Finding the shear strain between [100] and [001] that gives Ba2TaAlO6 (P4/mmm) a set minimum direct gap

For Ba2TaAlO6 (P4/mmm), the shear strain between [100] and [001] that gives a minimum direct gap of 1.683 eV, within 0.006 eV, is sought with r2SCAN calculations in VASP. Runs can be made at 0, +1.8, +3.6 and +5.4 % and at no other settings.

Starting at 0 % gives 1.698 eV. The first run used the extreme setting and gave a value that is too high, so only settings on one side remain. The next is +1.8 %, which gives 1.679 eV. The result lies within tolerance, and the search is complete after two runs. Between runs, interpolation places exactly 1.683 eV near +1.42 %.